### Target effective electron mass among crystals that contain selenium

The 11 crystals that contain selenium are searched for an effective electron mass of 0.175 mₑ, within 0.020 mₑ, by calculating one candidate at a time with PBEsol in GPAW 26.7.0. Earlier calculations give the following values of minimum direct gap for the candidates:

```
candidate     structure  minimum direct gap (eV)
GeSeS                P1                     1.85
Cd4SeS3              Pm                     0.85
AlGa2InSe6           Cm                     0.75
NaSbTeSe            R3m                     1.20
Mg2Cd3Te3Se2         Cm                     1.08
Sn4TeSe4S3         P3m1                     0.61
GeSe2             I-42d                     1.60
Sc2GeSe4          I-4m2                     0.58
ZnCd2Te2Se         Imm2                     0.57
Mg4TeSeS2          P3m1                     1.37
SrSeO4            F-43m                     3.01
```

Earlier results for crystals that contain selenium show that a larger minimum direct gap mostly goes with a larger effective electron mass. This guides the choice among the candidates.

GeSeS comes first and gives 0.728 mₑ. To bring the value down, ZnCd2Te2Se with a smaller minimum direct gap (0.57 eV) is calculated next: 0.061 mₑ. A straight line through the last two results puts the target at a minimum direct gap of about 0.79 eV. Of those left, AlGa2InSe6 comes nearest (0.75 eV) and gives 0.184 mₑ. This crystal meets the target 0.175 mₑ within the tolerance and ends the search after three runs.